**Crystals that contain sulfur screened for a given minimum direct gap**

The question is which of 16 crystals that contain sulfur has a minimum direct gap of 0.673 eV, within 0.100 eV. The minimum direct gap is calculated for one candidate at a time with HSE06 in VASP. All structures had been relaxed beforehand, with PBEsol. The mean atomic mass is already known for each candidate and is listed below.

```
candidate  structure  mean atomic mass (u)
RbAuS           Cmcm                   105
Al2S3           R-3c                    30
ZnPbTeS          R3m                   108
Zn5Se4S        I-4m2                    67
Zn4SeS3        P-43m                    55
Zr2SN2         P-3m1                    49
ZnPbSeS         P3m1                    96
ReTeS          F-43m                   115
PbS2O5        P2_1/c                    44
Pb4TeSe2S       P4mm                   143
Pb3SeS2         Immm                   127
La4SeSO4        P2/m                    73
CdPb2Te2S      P-3m1                   136
ZrS2            Pa-3                    52
In2HgS4       spinel                    80
Sc2ZnS4       spinel                    41
```

Earlier results for crystals that contain sulfur show that those with a higher mean atomic mass mostly have a smaller minimum direct gap. This was used to guide the choice of candidates.

The search is started with ZnPbSeS. Its minimum direct gap is found to be 2.284 eV. Too high a value is found, so the search moves to a higher mean atomic mass. For Pb4TeSe2S, with 143 u, 0.635 eV is obtained. With this, the sought crystal is found, and no further candidates were calculated.